# W2MoO9 (Cmmm): adjusting share of O replaced by S to reach a given density

For W2MoO9 (Cmmm) I look for the share of O replaced by S that brings the density to 5.0 g/cm³ within 0.1 g/cm³. The runs are PET-MAD-S 1.6 calculations done in UPET 0.3.1. I can only run calculations at the following settings: 0, 33.3, 66.7, 88.9 and 100 %.

The run at 66.7 % comes first and gives 4.4 g/cm³. The value is below the target. A single run does not tell me the direction, so I try 100 % next and get 3.8 g/cm³. Drawing a straight line through the two latest results, I expect the target at roughly 33 %. The nearest setting I can use is 33.3 %. It gives 5.0 g/cm³. This result lies close enough to 5.0 g/cm³, and the search ends after three runs.